At which pressure does the lattice parameter c of Hg3Te2Se (I-4m2) reach 18.39 Å, within 0.04 Å? Calculations with r2SCAN in VASP answer this. For this question the available settings are 0, 2, 4 and 6 GPa. No other values can be computed.

Starting at 4 GPa, the calculation gives 18.66 Å. Here the value is too high, and pressure usually shortens the lattice parameters. This points to 6 GPa as the next setting, which yields 18.38 Å. This is within the tolerance of the target, so the search ends after two runs. An interpolation between the runs places the exact value of 18.39 Å at about 5.93 GPa.